### Biaxial strain in its plane as a control on the mean nearest-neighbour distance of NbReMo2S8 (single layer)

We ask at which biaxial strain in its plane the mean nearest-neighbour distance of NbReMo2S8 (single layer) reaches 2.397 Å, within 0.001 Å, and answer this with calculations using PET-OMAD-S in UPET 0.3.1. We restrict the runs to 0, +1, +2 and +3 %, and no intermediate settings are computed.

Starting at 0 %, we find 2.391 Å. The current result is too low, and stretching a crystal usually moves its atoms apart. The next run therefore uses +1 % and yields 2.397 Å. At +1 % the calculation yields 2.397 Å, close enough to 2.397 Å, so two runs suffice.